Selecting from crystals that contain iron by mean nearest-neighbour distance

Among 14 crystals that contain iron, I searched for one whose mean nearest-neighbour distance is 2.599 Å to within 0.030 Å. Each candidate was calculated separately with SevenNet-0 in SevenNet 0.13.0. The candidates and their known mean atomic mass are as follows.

```
candidate,mean atomic mass (u)
Cs2CdFeC6N6 (Fm-3m),37
FeAg2SnS4 (I-42m),65
FeNi2Ge (P4/mmm),61
Fe2CoNi3Pd2 (C2/m),70
FeCo9 (P-6m2),59
FeMo (CsCl type),76
FeNi (Imma),57
ZrNbFe4 (F-43m),68
Ba2FeMoO6 (P4/mmm),52
CaMgFeH6 (F-43m),14
Mn3Fe2Co3 (R-3m),57
MnCr4FeS8 (F-43m),41
FeCo3 (Cu3Au type),58
YFePt4 (P-6m2),154
```

I guide the choice by a trend seen in earlier results for crystals that contain iron: those with a higher mean atomic mass mostly have a larger mean nearest-neighbour distance.

My first calculation was for YFePt4. It gave 2.703 Å.

The result is above the target. Next came Fe2CoNi3Pd2, with a lower mean atomic mass of 70 u, which gave 2.539 Å.

The result is below the target. Next came FeMo, with a higher mean atomic mass of 76 u, which gave 2.583 Å.

This is the crystal the search was meant to find, and no further candidates need checking.